Selection of a crystal with a required band gap from crystals that contain germanium

The question addressed here is which of 11 crystals that contain germanium reaches a band gap of 4.5 eV, with a tolerance of 0.2 eV. It is answered by calculating the band gap with PBE in GPAW, candidate by candidate. The crystal structures had been relaxed with PBEsol before these calculations were performed. The values of the mean atomic mass, known beforehand for all candidates, are given in the table below.

<table>
<tr><th>candidate</th><th>mean atomic mass (u)</th></tr>
<tr><td>Hf3Ge3N8 (R3)</td><td>61.8</td></tr>
<tr><td>Hf3SiGe2N8 (Pm)</td><td>58.6</td></tr>
<tr><td>SiGeN2O (P1)</td><td>28.9</td></tr>
<tr><td>Pd6SiGe2 (P-6)</td><td>90.2</td></tr>
<tr><td>Hf3Ge3N8 (P-6)</td><td>61.8</td></tr>
<tr><td>Pt2SiGe (Pmc2_1)</td><td>122.7</td></tr>
<tr><td>Sc2SiGeO7 (Cm)</td><td>27.5</td></tr>
<tr><td>SnGeSiC (Pmm2)</td><td>57.9</td></tr>
<tr><td>CdGeH2O4 (Pm)</td><td>31.4</td></tr>
<tr><td>NiPdSiGe (Pm)</td><td>66.5</td></tr>
<tr><td>ZrHfTiGeO8 (I-4)</td><td>43.2</td></tr>
</table>

Previous results for crystals that contain germanium suggest that the band gap is mostly smaller when the mean atomic mass is higher, and the candidates are chosen accordingly.

For the first candidate, NiPdSiGe, the calculation yields 0.0 eV. Too low. The search turns to SiGeN2O, whose mean atomic mass of 28.9 u is lower, and finds 3.8 eV. This lies below the target. With its lower mean atomic mass of 27.5 u, Sc2SiGeO7 is calculated next and gives 4.5 eV. The result is within the tolerance, and the search ends with this crystal.